Screening crystals of 5 elements for band gap

Calculations with LDA in CP2K, carried out for one candidate at a time, are used to find which of 13 crystals of 5 elements has a band gap of 1.76 eV within 0.10 eV. From earlier calculations, the candidates have the following values of volume per atom.

```
candidate      structure  volume per atom (Å³)
ScAlGaInN4            Cm                 10.16
LaYScAlO6             R3                 11.95
TiMoTeSe2S            Pm                 20.73
Al2In4AsPN4           Cm                 16.75
Sc2SbAsTe2Se4         Pm                 24.65
Mg2ZnAl2Si3N8         Pm                 10.30
Si2GeSn2CN8           Pm                 11.42
AlGaIn2AsP3         Amm2                 22.85
Sn2Pb3Te3SeS          C2                 28.95
MgCuAgSiSe4          I-4                 22.62
Y2ScCu2AgO6           C2                 14.16
YAl2Ga2InN6           Cm                 12.48
AlGaIn2Sb3As        Amm2                 29.22
```

Earlier calculations on crystals of 5 elements indicate that volume per atom and band gap mostly move in opposite directions: a larger volume per atom usually accompanies a smaller band gap. The candidates are chosen accordingly. The search begins with AlGaIn2AsP3, whose band gap comes out as 0.68 eV. The value lies below the target. The search therefore moves to Al2In4AsPN4, with a smaller volume per atom of 16.75 Å³, and obtains 0.00 eV. The result for Al2In4AsPN4 moved away from the target, contrary to the rule of thumb, so the volume per atom does not determine the outcome alone. The search continues. As the result falls short of the target, the next candidate has a smaller volume per atom. This is ScAlGaInN4, at 10.16 Å³, which gives 1.80 eV. This crystal thus meets the target of 1.76 eV within the tolerance and ends the search after three runs.